We search 9 crystals that contain titanium for a formation energy of −2.61 eV/atom, within 0.10 eV/atom, and calculate the formation energy for one candidate at a time with r2SCAN in VASP 6.6.1. The table below lists the known mean atomic mass of each candidate.

| candidate | mean atomic mass (u) |
|---|---|
| HfTi2VO8 (Cm) | 38 |
| TiPd (Pmma) | 77 |
| TiPd (R-3m) | 77 |
| La2MgTiO6 (P4/mmm) | 45 |
| TiPtRuW (P4mm) | 132 |
| Sr3ZrTi2O9 (P4/mmm) | 40 |
| Ti2SnPbO6 (I4mm) | 52 |
| TiW2MoO8 (Cm) | 53 |
| Ti5VN6 (C2/m) | 31 |

For crystals that contain titanium, earlier results link a higher mean atomic mass to a higher formation energy in most cases, and this guides the choice.

Our first calculation treats TiW2MoO8 and gives a formation energy of −2.30 eV/atom. Because the result is too high, we move to a lower mean atomic mass and choose La2MgTiO6 (45 u). Its result is −3.53 eV/atom. A linear estimate from the last two results points to a mean atomic mass of about 51 u. Ti2SnPbO6 comes closest among those left, with 52 u, and gives −2.54 eV/atom. The result falls within the tolerance, so this is the crystal the search is after.